Among 11 crystals of space group P4/mmm, we look for one with a Young's modulus within 10.0 GPa of 227.0 GPa. Calculations with MACE-MPA-0 in MACE 0.3.16 are run for one candidate at a time.

For each candidate the volume per atom is already known from earlier calculations:

```
candidate   volume per atom (Å³)
Ba2CeSnO6                 16.236
MnGe3TeSe3                23.035
CsPbI2Cl                  47.575
BaYAu2O5                  15.436
TaWSi2                    15.714
Fe5Co3Pt2                 12.650
HfCrCN                    10.350
Ba2ZrSnSe6                30.404
Cr6IrRuN2                 10.808
ZrMoN2                    11.305
ZrCrCN                    10.664
```

Among crystals of space group P4/mmm, a larger volume per atom mostly goes with a lower Young's modulus, according to earlier results. We use this to choose the next candidate. Our first choice is ZrMoN2, and its Young's modulus is 247.3 GPa. Since the value is too high, we choose Fe5Co3Pt2, whose volume per atom is larger, at 12.650 Å³. Its result is 220.4 GPa. The search is therefore complete after two runs, and this crystal is the answer.